### Selecting from elemental crystals by Fermi velocity

The task: find one of 9 elemental crystals whose Fermi velocity is 4.012 ×10⁵ m/s, within 0.500 ×10⁵ m/s. We calculate candidates one by one with PBE+D4 in VASP.

We already know the mean nearest-neighbour distance of every candidate from earlier calculations. Here they are.

```
candidate    mean nearest-neighbour distance (Å)
In (I4/mmm)                                 3.30
Rb (bcc)                                    4.83
Au (fcc)                                    2.90
Ca (I4/mmm)                                 3.75
Al (fcc)                                    2.82
S (R-3m)                                    2.54
Na (bcc)                                    3.61
S (Pm-3m)                                   2.54
Sr (bcc)                                    4.07
```

Earlier data on elemental crystals show a trend. Those with a larger mean nearest-neighbour distance mostly have a lower Fermi velocity. We let this trend guide the search. We start with Ca (I4/mmm). The result is 3.153 ×10⁵ m/s. The result lies below the target. The next candidate needs a smaller mean nearest-neighbour distance. We take In (3.30 Å) and get 14.910 ×10⁵ m/s. We draw a straight line through the last two points. It predicts the target near a mean nearest-neighbour distance of 3.72 Å. The closest remaining candidate is Na (3.61 Å). Its result is 10.734 ×10⁵ m/s. We stop the search after three runs. The results and the rule behind the search say that the wanted crystal should have a mean nearest-neighbour distance between 3.61 Å and 3.75 Å. None of the untried candidates lies there. Among the crystals tried, Ca (I4/mmm) comes closest, at 3.153 ×10⁵ m/s.